Locating a required surface energy among films that contain silver

Problem: 10 films that contain silver are candidates for a surface energy of 0.9 J/m², within 0.1 J/m². We calculate them one by one with EAM in LAMMPS. Start from mean nearest-neighbour distance, known for each candidate from earlier calculations.

| candidate | crystal structure | film | mean nearest-neighbour distance (Å) |
|---|---|---|---|
| AgAu2Pt3(010) | Amm2 | 8.3 Å | 2.657 |
| Al5Ag2(11-20) | R-3m | 7.2 Å | 2.783 |
| CoCuAg(11-20) | P3m1 | 4.0 Å | 2.506 |
| NiCu2Ag(110) | P4mm | 7.6 Å | 2.522 |
| Al2CuAg(110) | P4mm | 7.9 Å | 2.696 |
| Al4Ag3(100) | C2/m | 5.7 Å | 2.806 |
| AgAu5(110) | C2/m | 5.4 Å | 2.688 |
| Al3Ag(111) | Cu3Au type | 11.6 Å | 2.828 |
| Al6Ag(11-20) | R-3 | 3.8 Å | 2.701 |
| AgAu(101) | P4/mmm | 7.0 Å | 2.776 |

Earlier results for films that contain silver show that a larger mean nearest-neighbour distance mostly goes with a lower surface energy. This guides the choice. The search begins with AgAu5(110), giving 1.2 J/m². This is too high, so a crystal with a larger mean nearest-neighbour distance comes next: Al3Ag(111), with a mean nearest-neighbour distance of 2.828 Å. It gives 1.0 J/m². This is the crystal sought, found after two runs.